The goal is a minimum direct gap of 1.46 eV, within 0.07 eV, among 14 crystals of three elements. We calculate candidates one by one with LDA in SIESTA 5.4.2. We relax the crystal structures with rev-vdW-DF2 before these calculations.

The table lists the mean atomic mass of each candidate, which is already known.

| candidate | structure | mean atomic mass (u) |
|---|---|---|
| PbC2O4 | P-1 | 42 |
| WMo3O8 | P-6m2 | 50 |
| ZnGeO2 | Cmc2_1 | 43 |
| Sn2Se3S | P3m1 | 84 |
| As4Te3S3 | Cm | 78 |
| MgSn3O4 | Cm | 56 |
| W3MoSe8 | Pmm2 | 107 |
| W2SeS3 | P3m1 | 90 |
| GeSnO2 | P4mm | 56 |
| WMo3Se8 | Pmm2 | 92 |
| Ge2As2Te5 | P-3m1 | 104 |
| Ge2Sb2Te5 | P-3m1 | 114 |
| ZnSnO2 | P2_1/m | 54 |
| InB7N8 | Amm2 | 19 |

Earlier results for crystals of three elements suggest a rule of thumb. If the mean atomic mass is higher, the minimum direct gap is mostly smaller, and this steers the search.

We start with Sn2Se3S, which gives 0.72 eV. The result is too low. Next comes ZnSnO2, whose mean atomic mass is lower at 54 u, and it yields 1.42 eV. So this crystal is the one we look for, found after two runs.